Using VASP at the r2SCAN level, we search for the pressure at which the minimum direct gap of SrCaTi2O6 (P4/mmm) equals 2.544 eV within 0.006 eV. All calculations were performed on structures previously relaxed at the PBE level. Runs could be performed exclusively at 0, 2.5, 5 and 7.5 GPa, and no intermediate settings were considered.

We begin at 7.5 GPa, which gives 2.618 eV. A result that is too high at the outermost setting leaves only one direction open. The subsequent run therefore used 5 GPa, for which the value was 2.583 eV. A straight line through the last two runs reaches the target at approximately 2.2 GPa. The nearest available setting, 2.5 GPa, gives 2.546 eV. With this result inside the tolerance, the search is complete after three runs in total.